Target: a minimum direct gap of 2.28 eV, within 0.10 eV, among 12 crystals that contain silicon. Method: PBE in SIESTA, one candidate per run. All calculations start from structures that were relaxed earlier with r2SCAN. For every candidate, the mean atomic mass is known in advance:

| candidate | structure | mean atomic mass (u) |
|---|---|---|
| HfSiO4 | Cmmm | 45.10 |
| Si5GeN8 | R-3m | 23.22 |
| SiGeO4 | I-4 | 27.45 |
| Si3Ge5 | P3m1 | 55.93 |
| Hf2Si2SO7 | Cm | 46.43 |
| Si2GeSnO8 | Pmmm | 31.29 |
| Si5PbN8 | R-3m | 32.83 |
| HfSi2GeO8 | Pmmm | 36.27 |
| SiGe11 | Cm | 68.92 |
| SiC | P3m1 | 20.05 |
| ZrSiC2 | P6_3mc | 35.83 |
| Si2GeSnO8 | Imm2 | 31.29 |

A guide for the search comes from earlier results for crystals that contain silicon. Within this group, a higher mean atomic mass mostly goes with a smaller minimum direct gap.

1. ZrSiC2 is calculated first, and its minimum direct gap is 0.89 eV.
2. The value is too low, so the search turns to a lower mean atomic mass: Si5GeN8, at 23.22 u, gives 2.43 eV.
3. A linear estimate from the last two results places the target near a mean atomic mass of 24.45 u. The closest remaining candidate is SiGeO4, with 27.45 u, which yields 5.34 eV.
4. The result for SiGeO4 moved away from the target, against the rule of thumb, so the mean atomic mass is not all that counts. The search continues. Because the last result exceeds the target, Si5PbN8 is taken next for its higher mean atomic mass of 32.83 u. Its result is 1.08 eV.
5. The result lies below the target, which points to a lower mean atomic mass. The next candidate is Si2GeSnO8 (Pmmm), with 31.29 u, and it gives 2.24 eV.

This value satisfies the tolerance, and the search among the crystals stops with this one.